## Searching among crystals that contain magnesium for a chosen elastic constant C33

Which of 10 crystals that contain magnesium reaches an elastic constant C33 of 227 GPa, within 9 GPa? To answer this, I computed the elastic constant C33 of one candidate at a time with PET-OMat-S in UPET 0.3.1.

The following table gives the previously calculated volume per atom for each candidate.

```
candidate           volume per atom (Å³)
MgHg5Te3Se3 (P3m1)                33.226
Y4MgScRh2 (R-3m)                  23.273
Mg5Hg2TeS6 (R3m)                  25.628
MgZrCu2O4 (P-6m2)                 12.480
MgGeN2 (P-6m2)                    11.387
MgHfHg6 (P-6m2)                   22.196
MgGeN2 (P3m1)                     12.335
MgCdSnS3 (P3m1)                   21.299
CaMg2AsP (P3m1)                   22.762
Mg3Hg3As2P (P-6)                  21.778
```

Within crystals that contain magnesium, earlier calculations show that the elastic constant C33 mostly moves against the volume per atom, such that a larger volume per atom means a lower elastic constant C33. The search followed this trend.

The first candidate was MgGeN2 (P-6m2), for which I obtained an elastic constant C33 of 316 GPa.

Since the result is above the target, the next candidate was MgCdSnS3, with a larger volume per atom of 21.299 Å³. This gave 107 GPa.

Since the result is below the target, the next candidate was MgZrCu2O4, with a smaller volume per atom of 12.480 Å³. This gave 228 GPa.

This matches the target of 227 GPa within the tolerance, so the search ended here after three runs.